### Pressure required for a target volume per atom in Sr2Cl2O (Cmmm)

Calculations with PET-OMAD-S in UPET are used to find the pressure at which Sr2Cl2O (Cmmm) has a volume per atom of 22.46 Å³, within 0.10 Å³. The available settings are limited to 0, 1.5, 3 and 6 GPa.

The search is started at 0 GPa, where 23.20 Å³ is obtained.

Because pressure lowers the volume per atom, and the value so far is too high, the search was moved to 1.5 GPa. A value of 22.44 Å³ was found.

This lies within the tolerance of the target, and the search is stopped here.

Interpolation between the runs places exactly 22.46 Å³ at about 1.46 GPa.